The question taken up next concerns CuHgAs (P4/nmm): which pressure gives it a lattice parameter c of 7.108 Å, to within 0.010 Å? It is settled by calculations with r2SCAN in the unnamed plane-wave code. Calculations are available at 0, 1.5, 3 and 6 GPa and at no other settings.

Starting at 0 GPa gives a value of 7.304 Å. So far the result is too high. It is known that pressure usually shortens the lattice parameters, and this points the search toward 1.5 GPa. The value there is 7.240 Å.

The linear estimate from the last two runs is about 4.6 GPa, and the nearest available setting, 6 GPa, yields 7.107 Å. That is close enough to the target of 7.108 Å, so no further run is needed.